# Matching a desired band gap within crystals that contain sulfur

This search goes through 10 crystals that contain sulfur to find a band gap of 0.839 eV within 0.090 eV. The calculations use PBE+D3(BJ) in Quantum ESPRESSO 7.5, one candidate at a time. The crystal structures had been relaxed beforehand with a different method, r2SCAN. The table gives the known mean atomic mass for every candidate.

| candidate | mean atomic mass (u) |
|---|---|
| Ag2SbPS6 (Cm) | 56.1 |
| NaBiSO (I4_1md) | 70.0 |
| MgS (rock salt) | 28.2 |
| NaBiS2 (I4_1/amd) | 74.0 |
| ZnCd2HgS4 (P3m1) | 77.4 |
| CdHgS2 (Pmn2_1) | 94.3 |
| CdZnS2 (P-4m2) | 60.5 |
| CdZnS2 (R3m) | 60.5 |
| Mg3Zn3Se5S (Cm) | 58.0 |
| NaHSO4 (P2_1/c) | 17.2 |

Among crystals that contain sulfur, a higher mean atomic mass mostly goes with a smaller band gap. This is known from earlier results. We use it to choose the next candidate.

The first candidate is ZnCd2HgS4, with a band gap of 0.636 eV.

Too low a result calls for a lower mean atomic mass. The candidate NaBiS2, at 74.0 u, gives 0.869 eV.

This crystal meets the target within the tolerance. The search is complete.